Searching crystals of space group P3m1 for a given density of states at the Fermi level

To find which of 10 crystals of space group P3m1 reaches a density of states at the Fermi level of 0.48 states/eV per atom (within 0.01 states/eV per atom), I ran PBEsol in GPAW 26.7.0 on one candidate after another. From earlier calculations I already had the volume per atom of each candidate:

| candidate | volume per atom (Å³) |
|---|---|
| TaVMoC3 | 10.01 |
| AlCuRh | 13.33 |
| TaNbN2 | 12.80 |
| WSiC2 | 11.55 |
| SiGe2Sn | 24.79 |
| TaNbP2 | 18.80 |
| AlCoCu | 12.03 |
| TaNbC | 13.70 |
| TaVWC3 | 10.05 |
| AlCuIr | 13.44 |

In earlier results for crystals of space group P3m1, the ones with a larger volume per atom mostly had a lower density of states at the Fermi level, which is what I used here.

I began with SiGe2Sn. Its density of states at the Fermi level comes out at 0.05 states/eV per atom.

That is too low. The next candidate has a smaller volume per atom. It is TaNbC, at 13.70 Å³, and it gives 0.26 states/eV per atom.

To bring the value up, TaVMoC3 is chosen for its smaller volume per atom (10.01 Å³). Result: 0.52 states/eV per atom.

The straight line through the last two points hits the target around a volume per atom of 10.58 Å³. TaVWC3 is closest among the rest, with 10.05 Å³, and gives 0.48 states/eV per atom.

This crystal is the one I was searching for.